The task is to find the strain along [11-20] under uniaxial stress at which the volume per atom of Ga2AsN (P3m1) reaches 17.418 Å³, within 0.010 Å³. We answer this with MACE-MPA-0 calculations in MACE. Calculations are limited to this set: -1, 0, +1 and +2 %.

We start at +1 % and get 17.384 Å³. The result so far is too low. Since stretching a crystal usually gives it more volume, the next run uses +2 %, which gives 17.456 Å³. Here the search runs out of settings. 17.418 Å³ lies between what +1 % and +2 % give, but both results are outside the tolerance. The nearer one comes from +1 %, with 17.384 Å³. A straight line between the two results suggests about +1.5 % as the setting that would reach the target.